**Identifying, among crystals that contain indium, a crystal with a specified volume per atom**

Which of 12 crystals that contain indium has a volume per atom of 23.3 Å³, to within 0.7 Å³? To answer this, the volume per atom is calculated with MACE-MPA-0+D3(BJ) in MACE for one candidate at a time. Known values of the mean atomic mass for all candidates are collected in the table below.

| candidate | structure | mean atomic mass (u) |
|---|---|---|
| GaInTeSe | P3m1 | 97.78 |
| GaIn3Se2S2 | R3m | 79.53 |
| ScAlInN3 | Imm2 | 38.13 |
| Al2Ga2InSb5 | R3m | 91.70 |
| ScTa2InO8 | P2 | 54.14 |
| Ga2InSb2As | Cm | 95.45 |
| In5SbAs2P2 | R3m | 90.77 |
| Y2Sc3InN6 | Cm | 42.63 |
| Ga5In3TeSe7 | Cm | 85.84 |
| GaIn3Se4 | P3m1 | 91.26 |
| AlGa2In3N6 | P1 | 49.58 |
| Ga3InS4 | Cm | 56.53 |

Earlier results for crystals that contain indium show that those with a higher mean atomic mass mostly have a larger volume per atom, and this guides the choice of candidates.

For Ga2InSb2As, the first candidate, the calculation yields 28.6 Å³. Being too high, this value points to a crystal with a lower mean atomic mass. GaIn3Se2S2, with 79.53 u, is calculated next and gives 27.1 Å³. Drawing a straight line through the two most recent results, the target corresponds to a mean atomic mass of approximately 39.20 u. The closest remaining candidate is ScAlInN3, at 38.13 u, which gives 10.8 Å³. Being too low, this value points to a crystal with a higher mean atomic mass. Ga3InS4, with 56.53 u, is calculated next and gives 23.4 Å³. Accordingly, this is the crystal that was looked for, and no further candidates need be examined.